Crystals of space group Pmn2_1 screened by band gap

Here 12 crystals of space group Pmn2_1 are searched for a band gap of 2.535 eV, within 0.100 eV. LDA runs in GPAW 26.7.0 take them one after another. All crystals were relaxed with PBEsol first.

The mean atomic mass is already known for every candidate:

```
candidate  mean atomic mass (u)
GaHO2                     25.68
TiPdSi2                   52.61
Co2W2BAs                  95.21
CoAgSi2                   55.74
InCoAuBi                 144.93
SiGeO4                    27.45
AlGaO3                    28.94
LiBiTeSe                 105.62
InHO2                     36.96
ZrTiSi2                   48.82
AgSbF4                    50.94
AlHO2                     15.00
```

The choice rests on earlier results for crystals of space group Pmn2_1. There, the band gap is mostly smaller where the mean atomic mass is higher.

1. First up: Co2W2BAs. Result: 0.000 eV.
2. Too low. A crystal with a lower mean atomic mass comes next: InHO2, at 36.96 u. It gives 1.899 eV.
3. Linear estimate from the last two results: a mean atomic mass near 17.45 u. Of the remaining candidates, AlHO2, at 15.00 u, comes nearest. Result: 5.980 eV.
4. A straight line through the last two results puts the target at a mean atomic mass of about 33.54 u. Closest among those left is AlGaO3 (28.94 u), which gives 2.466 eV.

That matches 2.535 eV within the tolerance, so this is the crystal.